The goal is to find the pressure at which the minimum direct gap for Ta2O5 (I4/mmm) comes to 1.87 eV, within 0.01 eV. I ran PBEsol calculations in Quantum ESPRESSO at several settings. For reference, the setup only allows runs at 0, 2.5, 5 and 10 GPa.

At 0 GPa, the first calculation comes out at 1.66 eV. That first value was too low, and because it came from the setting at the edge of the range, there's just one direction left to try. 2.5 GPa came next and gave 1.71 eV. A straight line through the last two runs hits the target at about 10.5 GPa. The nearest setting available is 10 GPa, which gives 1.87 eV. That's within the tolerance, so the search is done.